Among 11 sheets that contain selenium, one with a minimum direct gap of 1.233 eV, within 0.050 eV, is wanted. The calculations are done with PBEsol+D3(BJ) in SIESTA, candidate by candidate.

For each candidate we already have the mean nearest-neighbour distance from previous calculations:

```
candidate                             form  mean nearest-neighbour distance (Å)
GaInSe2                       single layer                                2.558
SnSe2                         single layer                                2.724
SnSeS                         single layer                                2.626
Ga2In2TeSe3                   single layer                                2.535
HgPbTeSe                          2 layers                                2.796
GaSe         turned 180°, Se over a hollow                                2.447
BiSbSe3                           3 layers                                2.864
BiSbTe2Se                         3 layers                                2.974
Sb2As2Te5Se                   single layer                                2.852
Bi2Se3                            2 layers                                2.894
In4TeSe2S                         2 layers                                2.633
```

Earlier results for sheets that contain selenium show that those with a larger mean nearest-neighbour distance mostly have a smaller minimum direct gap. We use this to guide the choice of the next candidate.

The first candidate is BiSbSe3, with a minimum direct gap of 0.261 eV. Too low. The next choice is Ga2In2TeSe3, with a smaller mean nearest-neighbour distance of 2.535 Å, and it yields 1.254 eV. Since this is close enough to 1.233 eV, we have found the crystal and stop here after two runs.